Among 13 crystals of space group P-62m that contain phosphorus, one is sought whose net spin moment per atom equals 1.03 μB within 0.03 μB. Each candidate is calculated in turn with PBE in VASP 6.6.1. Values of the mean nearest-neighbour distance for the candidates are known from earlier calculations and are collected below.

```json
[
  {"candidate": "Co2P", "mean nearest-neighbour distance (Å)": 2.21},
  {"candidate": "V4P2C", "mean nearest-neighbour distance (Å)": 2.13},
  {"candidate": "MnPtP", "mean nearest-neighbour distance (Å)": 2.37},
  {"candidate": "FeCuP", "mean nearest-neighbour distance (Å)": 2.30},
  {"candidate": "ZrFeP", "mean nearest-neighbour distance (Å)": 2.49},
  {"candidate": "Mn2P", "mean nearest-neighbour distance (Å)": 2.32},
  {"candidate": "Mn3Co3AsP2", "mean nearest-neighbour distance (Å)": 2.31},
  {"candidate": "FeAgP", "mean nearest-neighbour distance (Å)": 2.47},
  {"candidate": "MnAgP", "mean nearest-neighbour distance (Å)": 2.55},
  {"candidate": "FeAuP", "mean nearest-neighbour distance (Å)": 2.36},
  {"candidate": "MnNiP", "mean nearest-neighbour distance (Å)": 2.26},
  {"candidate": "Fe2P", "mean nearest-neighbour distance (Å)": 2.26},
  {"candidate": "CrFeNi2P2", "mean nearest-neighbour distance (Å)": 2.25}
]
```

Among crystals of space group P-62m that contain phosphorus, a larger mean nearest-neighbour distance has mostly gone with a larger net spin moment per atom in earlier results, and the search makes use of this. Starting with FeAuP, the search obtains a net spin moment per atom of 0.87 μB. Since the result is below the target, a crystal with a larger mean nearest-neighbour distance is chosen next. This is MnPtP, whose mean nearest-neighbour distance is 2.37 Å, and its result is 1.05 μB. This is close enough to the target of 1.03 μB, and the search among the crystals ends here.